# Which pressure gives HgSnPb2 (Cm) the wanted Fermi velocity

At which pressure does the Fermi velocity of HgSnPb2 (Cm) reach 10.726 ×10⁵ m/s, within 0.040 ×10⁵ m/s? We answer this with LDA (VWN) calculations in FLEUR MaX-R8.1. A relaxation with PBEsol precedes these calculations and supplies the crystal structures. Our setup supports runs at 0, 1.5, 3, 4.5 and 6 GPa only.

Starting at 0 GPa, the calculation gives 10.310 ×10⁵ m/s. The first run uses a setting at the end of the available range and gives a value that is too low. Only settings on one side remain, so the next run uses 3 GPa, which gives 10.727 ×10⁵ m/s. With the result inside the tolerance around the target of 10.726 ×10⁵ m/s, the search finishes after two runs. To reach exactly 10.726 ×10⁵ m/s, interpolation between the runs suggests a setting of about 2.99 GPa.